The goal is a volume per atom of 17.50 Å³, within 0.03 Å³, for WMo4S10 (Cm). The setting to adjust is the biaxial strain in the (100) plane, and each run uses GFN1-xTB in tblite. Keep in mind that calculations are possible at 0, +1, +2 and +3 % only.

We start at +2 % and obtain 17.92 Å³. So far the result is too high, and it is known that stretching a crystal usually gives it more volume. The search therefore continues with +1 % and obtains 17.69 Å³. From a linear estimate based on the last two runs, the target lies near +0.2 %. The closest setting we can use is 0 %, giving 17.49 Å³. Since this is within the tolerance, no further runs are needed. In total the search took three runs.